Exercise: find the pressure for which the lattice parameter a of HfTiO4 (P-4m2) equals 3.452 Å to within 0.002 Å. We use r2SCAN, as implemented in VASP. The allowed settings are 0, 3, 6, 9 and 12 GPa, and no others.

The first run is at 0 GPa. It gives 3.476 Å. The value so far is too high. We know that pressure usually shortens the lattice parameters. This tells us which side to search. The next setting is 6 GPa, and it gives 3.452 Å. This lies within the tolerance, so we are done.